### Cd2SeS (C2/m): the biaxial strain in the (100) plane required for a prescribed density

For Cd2SeS (C2/m), we searched for the biaxial strain in the (100) plane yielding a density of 6.140 g/cm³ within 0.010 g/cm³, with each run calculated at the PBE level in GPAW. Runs can be carried out only at -1.5, -0.75, 0, +0.75 and +1.5 %, with no intermediate settings.

The first run, at −1.5 %, gives 6.380 g/cm³. So far the value is too high. It is known that stretching a crystal usually lowers its density, and the search therefore continues with −0.75 %, for which we obtain 6.320 g/cm³. From a straight line through the last two points, the target should lie at roughly +1.50 %. The run at +1.5 %, the nearest setting available, yields 6.142 g/cm³. This value is within the tolerance, so the search ends after three runs.